Here the question is which of 13 films with (10-10) faces gives an ionisation energy of 4.5 eV. A deviation of 0.1 eV is allowed. The ionisation energy is calculated candidate by candidate, using HSE06@PBE in GPAW. The structures came from an earlier relaxation. That relaxation used PBE.

For each candidate, the band gap has already been calculated. The values are collected below.

| candidate | crystal structure | film | band gap (eV) |
|---|---|---|---|
| MgZnSe2(10-10) | P6_3mc | 7.2 Å | 2.75 |
| MgZn5O6(10-10) | P31m | 14.8 Å | 3.05 |
| LiZnSb(10-10) | P6_3mc | 15.5 Å | 0.81 |
| Pb3Te2Se(10-10) | P-3m1 | 15.8 Å | 1.06 |
| GeC(10-10) | wurtzite | 8.4 Å, H-capped | 3.60 |
| MgZnO2(10-10) | R-3m | 3.5 Å | 2.95 |
| In2AsP(10-10) | – | 8 Å, P at the surface | 1.48 |
| GaN(10-10) | wurtzite | 5.6 Å | 2.94 |
| Mg2Zn3SnSe3S3(10-10) | P31m | 6.0 Å | 1.92 |
| Na2LiF3(10-10) | P-3m1 | 11.0 Å | 7.19 |
| NaNbS2(10-10) | P6_3/mmc | 5.9 Å | 0.59 |
| AlN(10-10) | wurtzite | 10.8 Å | 3.86 |
| Zn4S3O(10-10) | – | 13 Å, O at the surface | 2.72 |

Among films with (10-10) faces, a larger band gap mostly goes with a higher ionisation energy. Earlier results show this. We use it to pick the next candidate. The first candidate is MgZnSe2(10-10). Its ionisation energy comes out at 6.6 eV. The value is too high. The next crystal, LiZnSb(10-10), has a smaller band gap: 0.81 eV. It gives 4.5 eV. That is close enough to 4.5 eV. So this crystal is the answer. It took two runs.